For Cu2SiS3 (Cmc2_1), we want a mean nearest-neighbour distance of 2.145 Å (within 0.001 Å) and ask which biaxial strain in the (001) plane gives it. Calculations with PBEsol in the unnamed plane-wave code were used to find out. The calculations could be done at -3, -2, -1 and 0 % only.

We started at 0 % and got 2.169 Å. Since stretching a crystal usually moves its atoms apart and our value was too high, it made sense to try -1 % next. That run gave 2.161 Å. A straight line through the last two runs reaches the target at about -3.0 %. The nearest setting we can use is -3 %, and it gives 2.145 Å. That is within the tolerance, so the search stops here.

Here are all of the runs from this section, listed in the order they were carried out.

| strain (%) | mean nearest-neighbour distance (Å) |
|---|---|
| 0 | 2.169 |
| -1 | 2.161 |
| -3 | 2.145 |